Question: what thickness of a film with (10-10) faces gives CdS (wurtzite) a minimum direct gap of 3.21 eV, within 0.02 eV? Runs at several settings with PBE0@PBE in GPAW answer it. All structures used here come from an earlier relaxation with PBE. Only the following settings can be run: 7.3, 10.9, 14.5 and 18.1 Å.

A first calculation at 14.5 Å gives 2.94 eV.

The result lies below the target. To find the direction, a second point is calculated at 10.9 Å. It gives 3.03 eV.

Not far enough yet. The next setting, 7.3 Å, lies further in the same direction and gives 3.21 eV.

With this, the target 3.21 eV is met within the tolerance. The search is complete.

All runs from this search are collected below in the order they were carried out.

```json
[
  {"thickness (Å)": 14.5, "minimum direct gap (eV)": 2.94},
  {"thickness (Å)": 10.9, "minimum direct gap (eV)": 3.03},
  {"thickness (Å)": 7.3, "minimum direct gap (eV)": 3.21}
]
```